## Finding the strain along [1-100] under uniaxial stress at which Ga2O3 (R-3c) reaches a target transverse strain

Which strain along [1-100] under uniaxial stress gives Ga2O3 (R-3c) a transverse strain of −0.5 %, allowing 0.1 %? The answer comes from calculations with PBEsol, run in VASP 6.6.1. Runs can only be done at -1.5, -0.75, +0.75 and +1.5 %. Nothing in between is available.

A first run at −0.75 % gives a value of 0.2 %. We know that a crystal that is stretched in one direction usually shrinks across it. With the value so far too high, the next setting to try is +1.5 %. It gives −0.5 %. This meets the tolerance, which ends the search after two runs.